Density of SnO2 (rutile) as a function of strain along [110] under uniaxial stress

r2SCAN calculations in the unnamed plane-wave code locate the strain along [110] under uniaxial stress that gives SnO2 (rutile) a density of 6.90 g/cm³, within 0.01 g/cm³. The available runs cover -0.8, 0, +0.8 and +1.6 % and no settings in between.

A first calculation at -0.8 % returns 6.94 g/cm³.

The current result is too high, and stretching a crystal usually lowers its density. The search therefore tries 0 % next and obtains 6.90 g/cm³.

That meets the target of 6.90 g/cm³ within the tolerance, and the search stops.